Here there are 9 crystals of space group Pmc2_1, and the goal is the one whose minimum direct gap comes to 3.728 eV, within 0.100 eV. Each candidate is calculated separately with PBE+D3(BJ), using GPAW 26.7.0. The earlier calculations give us the mean nearest-neighbour distance of every candidate, as the table shows:

```
candidate  mean nearest-neighbour distance (Å)
SeO2                                      1.71
LiHO                                      1.31
WMoTeSe3                                  2.56
W2SeS3                                    2.43
Mo2SeS3                                   2.42
Sn2SeS3                                   2.60
W2TeS3                                    2.46
SO2                                       1.54
LiHS                                      1.72
```

Earlier results for crystals of space group Pmc2_1 show that a larger mean nearest-neighbour distance mostly goes with a smaller minimum direct gap, and we use that to pick the next candidate. Our first pick is SO2. It comes out at 4.210 eV. The result is too high, so a crystal with a larger mean nearest-neighbour distance comes next: LiHS, with a mean nearest-neighbour distance of 1.72 Å. It gives 3.408 eV. A straight line through the last two results puts the target at a mean nearest-neighbour distance of about 1.65 Å. Among the candidates left, SeO2 comes nearest with 1.71 Å, and it gives 3.693 eV. This is the one we wanted, and the search ends after three runs.